Suppose we need the formation energy of CaHfTe3 (Pnma) to be -1.192 eV/atom, within 0.002 eV/atom. We find the share of Hf replaced by Zr that achieves this by calculating with PBEsol in CP2K 2026.2 at one setting after another. Keep in mind that the search is limited to the settings 0, 25, 50, 75 and 100 %, because runs can only be carried out at these.

Our first calculation is at 75 %. The result is -1.184 eV/atom.

The value is too high so far. Since one result says nothing about the direction, we try a second setting, 100 %, and obtain -1.193 eV/atom. The value is within the tolerance, which completes the search after two runs.